### BN (zinc blende) and biaxial strain in the (001) plane: a step-by-step search for a wanted mean nearest-neighbour distance

Here we search for the biaxial strain in the (001) plane that brings the mean nearest-neighbour distance of BN (zinc blende) to 1.5687 Å, to within 0.0006 Å. Each trial is a calculation with PBEsol in GPAW 26.7.0. Only -0.5, 0, +0.5 and +1 % are available as settings for the runs, and any answer must be chosen from among them.

We begin with a first run at 0 %, which gives 1.5608 Å. Since the result so far is too low and since stretching a crystal usually moves its atoms apart, the sensible next step is +1 %. Running it gives 1.5688 Å. This is close enough to 1.5687 Å to count as a match, so no further runs are needed. In total we made two runs. Interpolating between the calculated points, we estimate that the value would be exactly 1.5687 Å at roughly +0.988 %.